The question is at which pressure the lattice parameter a of Al2GaInSbAs3 (Pm) reaches 7.191 Å, within 0.005 Å. Calculations with PBEsol in GPAW answer it. Calculations can be performed at 0, 1, 2 and 3 GPa and at no other setting.

A first run at 0 GPa gives 7.230 Å. The current value is too high. It is known that pressure usually shortens the lattice parameters. The next setting is chosen on that basis. The run uses 2 GPa. It gives 7.159 Å. Drawing a straight line through the last two runs puts the target at about 1.1 GPa. The run is made at 1 GPa, as close as possible. It gives 7.194 Å. This matches the target of 7.191 Å closely enough. The search ends.